The task is to find the biaxial strain in the (0001) plane that gives FeRuBi2O6 (R3) an in-plane stress of -5.284 GPa, to within 0.500 GPa. The runs use PBE in the unnamed code. Calculations are available only at the following settings: -2.4, -1.2, +1.2 and +2.4 %.

At +1.2 %, the result is 2.655 GPa. So far the result is too high. It is known that more stretching needs more tensile stress. The search therefore continues with -1.2 % and obtains -2.614 GPa. The linear estimate from the last two runs is about -2.4 %. We take -2.4 %, the nearest setting available, and obtain -5.180 GPa. That falls within the tolerance, which ends the search. It took three runs in total.